The question is at which strain along [0001] under uniaxial stress the volume per atom of SiO2 (P6_522) reaches 18.366 Å³, within 0.007 Å³, and PBE calculations in the unnamed code are used to find it. Only -0.75, 0, +0.75 and +1.5 % are available as settings for the runs.

The first run, at 0 %, gives 18.412 Å³.

At this point the result is too high. We know that stretching a crystal usually gives it more volume, so the search moves to −0.75 %, and that run gives 18.366 Å³. The result is within the tolerance, which ends the search after two runs.